Selecting from crystals with the hcp structure by maximum zone-centre phonon frequency without LO shift

Candidates from 12 crystals with the hcp structure are calculated one by one with PET-MAD-S 1.6 in UPET until one has a maximum zone-centre phonon frequency without LO shift of 192 cm⁻¹ within 8 cm⁻¹.

Earlier calculations give the following values of mean nearest-neighbour distance for the candidates.

```
candidate  mean nearest-neighbour distance (Å)
Ti                                      2.8892
Al                                      2.8161
Zr                                      3.1984
Os                                      2.6800
Pt                                      2.7474
Ru                                      2.6449
Fe                                      2.3820
Rh                                      2.6864
Lu                                      3.4009
Be                                      2.2137
Au                                      2.9030
Cu                                      2.5269
```

For crystals with the hcp structure, earlier results indicate that the maximum zone-centre phonon frequency without LO shift is mostly lower where the mean nearest-neighbour distance is larger. This guides the choice.

The search begins with Cu, with a maximum zone-centre phonon frequency without LO shift of 256 cm⁻¹. This is too high, so a crystal with a larger mean nearest-neighbour distance follows: Os (2.6800 Å), which gives 192 cm⁻¹. It is thus the crystal sought, identified after two runs.